Screening crystals that contain nitrogen for a target density of states near the Fermi level

Among 11 crystals that contain nitrogen, the aim is a density of states near the Fermi level of 0.47 states/eV per atom (tolerance 0.02 states/eV per atom). Candidates are calculated one by one using PBE in GPAW with local orbitals. Prior relaxation of the structures used PBEsol. Known values of mean atomic mass for the candidates are as follows.

```
candidate   structure  mean atomic mass (u)
Al2Ga2AsN3         Pm                 38.79
TaN         NiAs type                 97.48
WMoN2           P-6m2                 76.95
TaW2N3          P-3m1                 98.44
TaNb2N3         P-3m1                 68.13
Al2Ga2SbN3         Pm                 44.65
ScN         rock salt                 29.48
MgGaN          P4/nmm                 36.01
AlGaAsN          Pmm2                 46.41
GaInAsN          P3m1                 68.37
AlGaSbN          Pmm2                 58.12
```

For crystals that contain nitrogen, a higher density of states near the Fermi level has mostly been found together with a higher mean atomic mass, and the selection relies on this.

Starting with AlGaAsN, we obtain a density of states near the Fermi level of 0.15 states/eV per atom.

To raise the result, the search moves to a higher mean atomic mass with TaW2N3 (98.44 u), which gives 0.47 states/eV per atom.

This is the crystal sought, and the search ends after two runs.